At which biaxial strain in the (100) plane does the mean nearest-neighbour distance of TiVSi4 (F222) come to 2.44 Å, within 0.01 Å? I answered this with PBE calculations in VASP. The available settings are -3.6, -2.4, -1.2 and 0 %. No runs are possible between or beyond these values.

The first run, at -2.4 %, gave 2.46 Å.

The value so far is too high. Since stretching a crystal usually moves its atoms apart, I moved to -3.6 %, which gave 2.44 Å.

Since this lies within the tolerance, no further runs were needed. The search took two runs in total.